We are looking for a crystal with a minimum direct gap of 7.429 eV, within 0.200 eV, among 12 crystals with the rock-salt structure. The minimum direct gap of each candidate is calculated with GLLB-SC in GPAW 26.7.0, one by one. The atomic positions and cell shapes come from an earlier relaxation with PBEsol.

The table below gives the mean atomic mass, which is known for all candidates:

```
candidate,mean atomic mass (u)
MgTe,76.0
KI,83.0
SrTe,107.6
LiH,4.0
CaSe,59.5
CaTe,83.8
NaH,12.0
LiI,66.9
MgO,20.2
LiF,13.0
TlCl,119.9
BaTe,132.5
```

The choice is guided by a pattern seen earlier in crystals with the rock-salt structure. Those whose mean atomic mass is higher mostly have a smaller minimum direct gap. Our first calculation, for TlCl, gives 4.062 eV. The result is below the target, so we turn to a crystal with a lower mean atomic mass, namely LiI (66.9 u), which gives 7.327 eV. That matches the target of 7.429 eV, so this crystal is the one the search was after.